So here's the problem: for NbVC (P3m1), what biaxial strain in the (11-20) plane gives a mean nearest-neighbour distance of 2.078 Å, to within 0.001 Å? We'll work it out with MACE-MPA-0 calculations in MACE. Runs exist for 0, +1.5, +3 and +4.5 %. Those are the only settings we can pick from.

So first we try 0 %. That gives 2.094 Å. So the opening run was at the edge of the range, and it gave too high a value. There is no room to go further out, which means every remaining candidate is on one side. We take +3 % next and get 2.083 Å. Using a straight line through the two latest runs, we'd expect the target at about +4.4 %. We run the nearest setting, +4.5 %, and get 2.077 Å. This result is within the tolerance, which ends the search.